### Finding the biaxial strain in the (0001) plane that gives AlInO3 (P6_3/mmc) a chosen in-plane stress

The task is to find the biaxial strain in the (0001) plane that brings the in-plane stress of AlInO3 (P6_3/mmc) to -5.7 GPa, within 0.5 GPa. Each run is a PBEsol calculation in GPAW 26.7.0. Runs are available only at -1.5, -0.75, +0.75 and +1.5 %.

At +0.75 %, the first run yields 2.4 GPa. At this point the value is too high. A known fact helps here: more stretching needs more tensile stress. It points the search toward -0.75 %. The value for -0.75 % is -2.7 GPa. Fitting a straight line to the last two runs gives about -1.63 %. So the next run is at -1.5 %. It gives -5.5 GPa. This falls within the tolerance. No further runs are needed.

The runs above are summarized in the table below. They appear in the order in which they were made.

| strain (%) | in-plane stress (GPa) |
|---|---|
| 0.75 | 2.4 |
| -0.75 | -2.7 |
| -1.5 | -5.5 |